We seek the biaxial strain in the (0001) plane at which MoSe2 (R3m) has a minimum direct gap of 2.94 eV, to within 0.02 eV. The answer comes from r2SCAN0 calculations run in the unnamed code. Before these calculations, all structures had been relaxed with PBE+D3(BJ). Calculations are available only at -1.5, -0.75, 0, +0.75 and +1.5 %.

The search begins at 0 %, which yields 2.72 eV. This value is too low. One run does not show which way to move, so a second run is made at +1.5 %. It gives 2.51 eV.

Drawing a straight line through the two latest points places the target near −1.57 %. The run is made at −1.5 %, the nearest available setting, and gives 2.93 eV. With this value the target is reached within the tolerance. The search is complete.